We sought, among 9 crystals of the Cu3Au type, a crystal with a minimum optical phonon frequency of 129.9 cm⁻¹, within 3.0 cm⁻¹. The minimum optical phonon frequency was calculated for one candidate at a time with r2SCAN in VASP. Earlier calculations provide the volume per atom for every candidate. These values are collected in the following table.

<table>
<tr><th>candidate</th><th>volume per atom (Å³)</th></tr>
<tr><td>PtRu3</td><td>13.966</td></tr>
<tr><td>YPd3</td><td>17.218</td></tr>
<tr><td>Cu3Ag</td><td>12.971</td></tr>
<tr><td>InIr3</td><td>15.537</td></tr>
<tr><td>AuPt3</td><td>15.833</td></tr>
<tr><td>Ag3Pt</td><td>16.666</td></tr>
<tr><td>TaMo3</td><td>16.592</td></tr>
<tr><td>InCd3</td><td>22.676</td></tr>
<tr><td>CaBi3</td><td>30.799</td></tr>
</table>

Among crystals of the Cu3Au type, a larger volume per atom has in earlier results mostly gone with a lower minimum optical phonon frequency. The selection of candidates was guided accordingly.

The first calculation, for AuPt3, yields a minimum optical phonon frequency of 110.6 cm⁻¹. The value lies below the target. The next candidate, Cu3Ag, has a smaller volume per atom of 12.971 Å³ and yields 134.4 cm⁻¹. The last two results, connected by a straight line, point to a volume per atom of around 13.512 Å³. Of those remaining, PtRu3 lies nearest at 13.966 Å³ and yields 128.7 cm⁻¹. This is the crystal sought, identified after three runs.